In this exercise I search 11 crystals of space group C2/m that contain oxygen for an effective hole mass of 1.39 mₑ, within 0.06 mₑ, calculating one candidate at a time with r2SCAN in the unnamed code.

Here is the band gap of each candidate, as known from previous calculations.

| candidate | band gap (eV) |
|---|---|
| HfGeO4 | 4.3 |
| MgNb2O6 | 4.4 |
| In2Ge2O7 | 2.7 |
| Mg2Nb2O7 | 3.9 |
| LuYO3 | 4.7 |
| CdSn2O3 | 1.4 |
| MgAs2O6 | 3.3 |
| Mg4Zn3O7 | 3.0 |
| Sr2Sb2S3O2 | 1.3 |
| Cd2P2O7 | 3.7 |
| Li3Ag5O4 | 1.1 |

Earlier results for crystals of space group C2/m that contain oxygen show that those with a larger band gap mostly have a larger effective hole mass. I use this to choose the next candidate. I begin the search with Li3Ag5O4 and obtain 0.91 mₑ. Too low. The next candidate should have a larger band gap, so I pick CdSn2O3 (1.4 eV), which gives 1.22 mₑ. This is too low, so I take a crystal with a larger band gap next: In2Ge2O7, whose band gap is 2.7 eV. It gives 1.38 mₑ. With this result I have found the crystal I was looking for.